We want to find the biaxial strain in the (100) plane at which Al4Ga3As6P (Cm) has an in-plane stress of 1.19 GPa, to within 0.20 GPa, using GFN1-xTB calculations in tblite 0.8.0. Calculations are available only at the following settings: -2, -1, +1 and +2 %.

A first calculation at +2 % yields 2.32 GPa. The value so far is too high. Since more stretching needs more tensile stress, the next setting to try is -1 %, which gives -1.29 GPa. A straight line through the last two runs reaches the target at about +1.1 %. The nearest available setting is +1 %, which gives 1.21 GPa. With that, the target is met within the tolerance, and the search ends.